The aim is a mean nearest-neighbour distance of 2.4670 Å (tolerance 0.0030 Å) for AlInAsP (R3m), to be reached by varying the thickness of a film with (11-20) faces. Calculations use PET-OMat-S in UPET. No setting other than 4.1, 8.1, 12.2 and 16.3 Å can be sampled.

A first calculation at 8.1 Å returns 2.4474 Å.
The value is too low. To learn which way to move, a second run at 4.1 Å is made, giving 2.4066 Å.
The last step went the wrong way, so 12.2 Å, on the other side, is next. It gives 2.4588 Å.
The result moved toward the target without reaching it. A run further on, at 16.3 Å, returns 2.4670 Å.
The search is complete after four runs, since this value matches the target within the tolerance.